Among 11 crystals that contain lead, we seek one whose maximum zone-centre phonon frequency without LO shift equals 751.4 cm⁻¹ within 20.0 cm⁻¹, evaluating the candidates one after another with MACE-MPA-0 in MACE.

The table below gives the bulk modulus of each candidate, taken from earlier calculations.

```
candidate,structure,bulk modulus (GPa)
SrTi2PbO6,Fm-3m,174.2
Sr2Hf3PbO9,P4/mmm,166.7
Zn2Hg2PbS5,Imm2,44.4
Li6FePb2,P-62m,25.5
GeSnPb4C4,Imm2,72.4
Li4GaAu2Pb,R3m,48.6
Cu2GePbSe2S2,C2,44.2
Sn4PbSe5,I4/mmm,46.5
LaTiPb,P6_3/mmc,52.3
Ge7Pb,Pmm2,60.1
SiPb3,R3m,34.6
```

For crystals that contain lead, earlier results indicate that the maximum zone-centre phonon frequency without LO shift is mostly higher where the bulk modulus is higher, and the search made use of this.

We begin with Li6FePb2, which gives 309.1 cm⁻¹.

With the result too low, the search moves to Sr2Hf3PbO9, whose bulk modulus of 166.7 GPa is higher, and obtains 799.8 cm⁻¹.

With the result too high, the search moves to GeSnPb4C4, whose bulk modulus of 72.4 GPa is lower, and obtains 427.9 cm⁻¹.

After three runs, no untried candidate remains with a bulk modulus between 72.4 GPa and 166.7 GPa, which is the interval where the results and the guiding rule place the wanted crystal. Of the crystals computed, Sr2Hf3PbO9 came closest, with 799.8 cm⁻¹.